I search for the pressure that brings the lattice parameter c of TiMoN2 (P6_3/mmc) to 10.983 Å ± 0.009 Å, calculating with SevenNet-l3i5 in SevenNet. The settings I can compute are limited to 0, 4, 8, 12 and 16 GPa.

Starting at 0 GPa, I get 11.117 Å. Result so far: too high. It is known that pressure usually shortens the lattice parameters, which points to 8 GPa. That run gives 11.012 Å. From a straight line through the last two points, the target lies at roughly 10.2 GPa. I use 12 GPa and get 10.966 Å. The search ends without a match. Results for 8 GPa and 12 GPa, adjacent settings, fall on either side of 10.983 Å, and both are outside the tolerance. 12 GPa comes closest at 10.966 Å. Interpolating linearly between them, I estimate the target setting at about 10.5 GPa.